The question addressed here is what biaxial strain in the (001) plane gives CaCrO4 (I4_1/amd) a minimum optical phonon frequency of 72.5 cm⁻¹, allowing a deviation of 1.0 cm⁻¹. It is answered by calculations with PBE in VASP 6.6.1. Calculations are available only at -1.5, -0.75, 0, +0.75 and +1.5 %.

The search begins at 0 %, where the result is 76.3 cm⁻¹. This is above the target. Since a single run does not show which direction to take, a second run is made at -1.5 %, giving 64.6 cm⁻¹. The last two runs, joined by a straight line, point to approximately -0.49 %. At -0.75 %, the closest available setting, the value is 71.9 cm⁻¹. As this lies within the tolerance around the target value, 72.5 cm⁻¹, the search stops here after three runs.

All of the runs discussed so far are collected in the table below, in chronological order.

| strain (%) | min. optical phonon at Γ (cm⁻¹) |
|---|---|
| 0 | 76.3 |
| -1.5 | 64.6 |
| -0.75 | 71.9 |